This memo reports a search for the biaxial strain in the (100) plane at which RbK5S6 (Amm2) has a band gap of 2.475 eV, to within 0.005 eV. All runs use HSE06@PBE in GPAW 26.7.0. Before these calculations, all structures were relaxed using PBE. Runs are available only at -4.5, -3, -1.5 and 0 %.

The first run, at 0 %, gives 2.534 eV. Run one was made at the end of the range and returned too high a value. That leaves settings on one side only. -1.5 % comes next and gives 2.511 eV. Drawing a straight line through the last two results puts the target near -3.8 %. At -4.5 %, the nearest setting available, the result is 2.430 eV. From the last two points, a linear estimate places the target at about -2.8 %. The run at -3 %, the closest setting, returns 2.476 eV. The result meets the target (2.475 eV) within tolerance. Search complete.